The target is a maximum atomic spin moment of 2.0 μB, within 0.2 μB. The candidates are 11 crystals of three elements. They are calculated one after the other with PBE+U in VASP. Earlier calculations give the volume per atom for each candidate. The values are listed below.

```
candidate  structure  volume per atom (Å³)
VAuF4           Pmmn                  18.3
RbCr3F10        Pmma                  13.4
EuZnP       P6_3/mmc                  22.0
Li6CrO5         Fmm2                   8.8
Mn2Te3O9      P6_3/m                  17.0
Na6Mn7O14        R-3                  11.5
GdSBr         P2_1/c                  27.4
Li2Gd2Si3       Cmcm                  18.9
Mn2Ge2O7        C2/m                  12.6
Na5MnO4       Pmn2_1                  14.1
Eu4Ti3O10     I4/mmm                  12.9
```

The choice is guided by earlier results. For crystals of three elements, a larger volume per atom mostly means a larger maximum atomic spin moment. The first candidate is Na6Mn7O14. Its maximum atomic spin moment comes out at 3.9 μB. Above target. We move to a smaller volume per atom and calculate Li6CrO5, at 8.8 Å³. This gives 2.0 μB. The result matches the target within the tolerance. The search ends with this crystal after two runs.